The search determines the strain along [001] under uniaxial stress at which the volume per atom of Si7Ge3Sn2 (Cm) reaches 22.82 Å³ to within 0.03 Å³, using PBEsol calculations in VASP 6.6.1. The runs are restricted to -1.5, 0, +1.5 and +3 %.

The first run, at 0 %, gives 22.62 Å³. The result is too low, and because stretching a crystal usually gives it more volume, the correction points toward +3 %. The run there gives 23.04 Å³. A straight line through the last two runs reaches the target at about +1.4 %, and the nearest available setting, +1.5 %, gives 22.83 Å³. This meets the target within the tolerance and concludes the search.